Adjusting thickness of a film with (110) faces to obtain a given minimum direct gap for AlP (zinc blende)

At which thickness of a film with (110) faces does the minimum direct gap of AlP (zinc blende) reach 1.67 eV, within 0.04 eV? Calculations with r2SCAN in VASP 6.6.1 are used to answer this. Geometries were taken from an earlier relaxation with PBEsol. Calculations are available at 5.8, 9.7, 13.6 and 17.4 Å and at no other settings.

We begin at 17.4 Å, where the calculation yields 1.83 eV.
The first run was placed at one end of the range of settings, and its result came out too high. Only settings on one side are left to try, so the search moves to 9.7 Å, which gives 1.58 eV.
Since the results at 9.7 Å and 17.4 Å bracket the target, 13.6 Å, which lies between them, is tried next, giving 1.69 eV.
Since this falls within the tolerance, the search is complete.

For reference, the table below lists every run in the sequence in which it was made.

| thickness (Å) | minimum direct gap (eV) |
|---|---|
| 17.4 | 1.83 |
| 9.7 | 1.58 |
| 13.6 | 1.69 |